### Finding the biaxial strain in the (110) plane that gives LaTe (rock salt) a desired strain normal to the plane

We want to find the biaxial strain in the (110) plane at which LaTe (rock salt) has a strain normal to the plane of -0.96 %, to within 0.10 %, using r2SCAN calculations in VASP 6.6.1. Calculations are available only at the following settings: -1.5, -0.75, +0.75 and +1.5 %.

Starting at +1.5 %, the result is -1.38 %.

The value so far is too low. Since a crystal that is stretched in a plane usually gets thinner across it, the next setting to try is -0.75 %, which gives 0.74 %.

From a linear estimate based on the last two runs, the target should be reached near +1.05 %. The closest setting we can use is +0.75 %, and it yields -0.69 %.

Neither +0.75 % nor +1.5 % gives a result within the tolerance, although the target of -0.96 % lies between their results. Since they are neighbouring settings, there is nothing left to try. We report +0.75 % as the closest, with -0.69 %, and note that a straight line between the two results reaches the target near +1.04 %.